## Searching crystals that contain magnesium for a target band gap

Which of 8 crystals that contain magnesium has a band gap of 4.760 eV, within 0.200 eV? The band gap is calculated for one candidate at a time. The calculations use HSE06 in VASP. Before these calculations, the structures were relaxed. The method for that step was PBE+D3(BJ).

Each candidate comes with a known mean atomic mass. The values are listed here.

<table>
<tr><th>candidate</th><th>structure</th><th>mean atomic mass (u)</th></tr>
<tr><td>MgTiO3</td><td>P4mm</td><td>24.03</td></tr>
<tr><td>Mg2AsBr</td><td>R3m</td><td>50.86</td></tr>
<tr><td>MgB2Cl8</td><td>P-3m1</td><td>29.96</td></tr>
<tr><td>MgCdAsCl</td><td>P3m1</td><td>61.77</td></tr>
<tr><td>MgCdPI</td><td>P3m1</td><td>73.65</td></tr>
<tr><td>MgAl2SnO6</td><td>P-3m1</td><td>29.30</td></tr>
<tr><td>MgSn3O4</td><td>Pmm2</td><td>55.55</td></tr>
<tr><td>MgCl2</td><td>Ibam</td><td>31.74</td></tr>
</table>

Earlier results for crystals that contain magnesium show a trend. Those with a higher mean atomic mass mostly have a smaller band gap. This guides the choice.

Start with MgAl2SnO6. The calculation gives 1.269 eV. That is too low. So the next crystal should have a lower mean atomic mass. The choice is MgTiO3, with a mean atomic mass of 24.03 u. It gives 4.697 eV. This crystal meets the target of 4.760 eV. The search is complete.